Selecting from crystals of space group R-3m a crystal with a chosen formation energy

Among 10 crystals of space group R-3m, we look for one whose formation energy is -1.3987 eV/atom, to within 0.0900 eV/atom. Each candidate is calculated in turn with r2SCAN+D4, using the unnamed code.

For each candidate, the mean nearest-neighbour distance is already known from previous calculations, and the table below gathers them.

| candidate | mean nearest-neighbour distance (Å) |
|---|---|
| CsS2O6 | 1.82 |
| NaAlO2 | 2.03 |
| GaCuO2 | 1.88 |
| Sb2Se3 | 2.83 |
| AlCuO2 | 2.01 |
| LaCuO2 | 1.95 |
| Sb2Te3 | 3.03 |
| Zn2GaIn3O8 | 2.03 |
| CdCl2 | 2.64 |
| Ag2Bi2SeS3 | 2.79 |

Within crystals of space group R-3m, earlier results show a larger mean nearest-neighbour distance mostly paired with a higher formation energy, and this is what guides the choice here.

The first candidate is NaAlO2, whose formation energy comes out as -2.8226 eV/atom. This is too low, so the next candidate should have a larger mean nearest-neighbour distance: Ag2Bi2SeS3, with a mean nearest-neighbour distance of 2.79 Å. It gives -0.3640 eV/atom. This is too high, so the next candidate should have a smaller mean nearest-neighbour distance: CdCl2, with a mean nearest-neighbour distance of 2.64 Å. It gives -1.4183 eV/atom. This crystal satisfies the search, which ends here after three runs.